For LuSi2 (P6/mmm), which thickness of a film with (11-20) faces gives a work function of 4.08 eV, within 0.03 eV? Each run is a PBE calculation in Quantum ESPRESSO. The set of possible settings is fixed. It consists of 4.1, 6.1, 8.2 and 10.2 Å.

At 8.2 Å, the first run gives 3.97 eV. Too low. A single run cannot tell which way to go. The next run is at 10.2 Å: 3.86 eV.

Wrong direction. So 6.1 Å, on the other side, is next. Result: 4.07 eV. The tolerance is met. The search stops here.